The task here is to find the biaxial strain in the (100) plane at which ZnSiO3 (Imm2) has a strain normal to the plane of 1.86 %, allowing 0.20 % either way. The calculations use rigid-ion Morse in LAMMPS. The settings at which I am able to carry out runs are -2.4, -1.2, +1.2 and +2.4 %.

I start with a run at -1.2 % and obtain 0.88 %. My result is too low at this point. Since a crystal that is stretched in a plane usually gets thinner across it, the next setting should be -2.4 %. It gives 1.86 %. That meets the tolerance, and the search is complete.